This search looks for a crystal with a band gap of 1.005 eV, within 0.100 eV, among 8 crystals that contain potassium. Each candidate is calculated separately with PBEsol as implemented in Quantum ESPRESSO 7.5. Before these calculations, all structures were relaxed with PBE. The table below gives the known mean atomic mass of every candidate.

```
candidate         mean atomic mass (u)
K2ReBr6 (Fm-3m)                     83
KLaHf2O6 (Pmm2)                     63
K4PdPtF12 (R-3m)                    38
KFeTe2 (C2/c)                       88
CsKPdBr4 (Pmmm)                     85
K2AgSb (Cmcm)                       77
KLaZr2O6 (Pmm2)                     46
K4AgAuBi2 (C2/m)                   110
```

The selection relies on a trend seen in earlier results for crystals that contain potassium: a higher mean atomic mass mostly accompanies a smaller band gap. KFeTe2 is calculated first. Its band gap is 0.219 eV. With the value too low, the next choice is KLaHf2O6, whose mean atomic mass of 63 u is lower. The calculation gives 3.586 eV. A linear estimate from the last two results puts the target near a mean atomic mass of 82 u. The nearest remaining candidate is K2ReBr6 (83 u), which yields 0.845 eV. Since the value falls short of the target, the search moves to a lower mean atomic mass and takes K2AgSb (77 u). Its result is 1.122 eV. The search ends without a match. Given the results so far and the rule that guided the search, the wanted crystal should have a mean atomic mass between 77 u and 83 u, yet none of the untried candidates falls in that interval. The closest result was that of K2AgSb, at 1.122 eV.